Calculations with PBEsol in FLEUR locate the biaxial strain in the (001) plane at which the Fermi velocity of Nb2SiC (P4/mmm) comes to 5.45 ×10⁵ m/s, accepting a deviation of 0.02 ×10⁵ m/s. A relaxation with PBE provides the crystal structures used here. We compute this quantity only at -2, -1, 0, +1 and +2 %.

At 0 %, the calculation yields 5.66 ×10⁵ m/s.

The value exceeds the target. Since one run does not reveal the direction, we calculate a second point at -2 % and obtain 5.85 ×10⁵ m/s.

Drawing a straight line through the two latest results places the target at about +2.2 %. At the nearest setting, +2 %, we find 5.46 ×10⁵ m/s.

The result meets the tolerance, and no further runs are needed.